The task is to find the shear strain between [1-100] and [11-20] at which SiC (wurtzite) has a minimum direct gap of 5.100 eV, within 0.010 eV. The runs use HSE06 in PySCF. All structures come from an earlier relaxation with r2SCAN, a different method. Results can be obtained for 0, +1.5, +3 and +4.5 %, and for no other settings.

To begin, 0 % is tried, giving 5.159 eV. At the outermost setting the value was already too high. The remaining settings therefore all lie on one side, and +1.5 % comes next, giving 5.094 eV.

That result is close enough to the target of 5.100 eV, and the search stops after two runs. Between the runs, an interpolation gives about +1.36 % for exactly 5.100 eV.